## Screening crystals with the rock-salt structure for a target density

The aim is to find which of 12 crystals with the rock-salt structure has a density of 3.21 g/cm³, within 0.10 g/cm³. The density is calculated with rev-vdW-DF2 in CP2K 2026.2, one candidate at a time. Each candidate's mean atomic mass is already available, as listed below.

| candidate | mean atomic mass (u) |
|---|---|
| KF | 29.05 |
| LaP | 84.94 |
| CaO | 28.04 |
| GaN | 41.87 |
| RbF | 52.23 |
| YP | 59.94 |
| CaSe | 59.52 |
| CsF | 75.95 |
| NaBr | 51.45 |
| NaF | 20.99 |
| MgSe | 51.64 |
| LiCl | 21.20 |

For crystals with the rock-salt structure, earlier results show mean atomic masses and densities rising together in most cases, and the choice of candidates follows this. The first candidate is YP, with a density of 4.40 g/cm³. To lower the result, NaBr is chosen for its lower mean atomic mass of 51.45 u. It gives 3.25 g/cm³. The result is within tolerance, and the search ends with this crystal after two runs.